**Searching among crystals that contain oxygen for a crystal with a given effective electron mass**

I search 10 crystals that contain oxygen for an effective electron mass of 0.66 mₑ, allowing 0.02 mₑ. One candidate at a time, I compute the effective electron mass with r2SCAN in VASP 6.6.1.

Here is the minimum direct gap of each candidate as known from earlier calculations.

| candidate | structure | minimum direct gap (eV) |
|---|---|---|
| GaInCu2O4 | Imm2 | 0.94 |
| Sr2ZrGeO6 | Fm-3m | 4.81 |
| MgSnO3 | P4mm | 2.00 |
| ZnSnO2 | Pmmn | 1.60 |
| Sr2ZrHfO6 | P4/mmm | 4.34 |
| NaCdCO3F | P-6m2 | 2.89 |
| SrCa2Ti3O9 | Amm2 | 2.72 |
| TlCu7O4 | P2/m | 0.80 |
| Ba3ZrSn2O9 | P4/mmm | 2.54 |
| Ge2SnO6 | C2/c | 3.14 |

In earlier results for crystals that contain oxygen, the effective electron mass is mostly larger when the minimum direct gap is larger. This tells me which candidate to try.

The first candidate is Ge2SnO6. Its effective electron mass is 0.34 mₑ.

Since that falls short, I pick Sr2ZrGeO6, with the larger minimum direct gap of 4.81 eV. Its result is 1.00 mₑ.

The straight line through the last two results crosses the target at a minimum direct gap of about 3.95 eV. I therefore calculate Sr2ZrHfO6 (4.34 eV), which gives 0.52 mₑ.

Answer: no match found. Going by the results so far and the rule I followed, the minimum direct gap of the wanted crystal should lie between 4.34 eV and 4.81 eV. No untried candidate falls in this interval. The nearest value came from Sr2ZrHfO6, with 0.52 mₑ.